# Finding the strain along [100] under uniaxial stress at which V5SiB2 (I4/mcm) reaches a given mean nearest-neighbour distance

In this exercise we look for the strain along [100] under uniaxial stress at which V5SiB2 (I4/mcm) has a mean nearest-neighbour distance of 2.1867 Å, within 0.0004 Å. The calculations are done with PET-OMat-S in UPET 0.3.1. Runs are available only at -1.2, 0, +1.2 and +2.4 %, and no intermediate settings may be used.

We begin at 0 % and obtain 2.1854 Å.

So far the value is too low. Since stretching a crystal usually moves its atoms apart, the next setting should lie on the side that corrects this, and we therefore try +2.4 %, which gives 2.1868 Å. The result lies within the tolerance, and the search for 2.1867 Å is complete after two runs.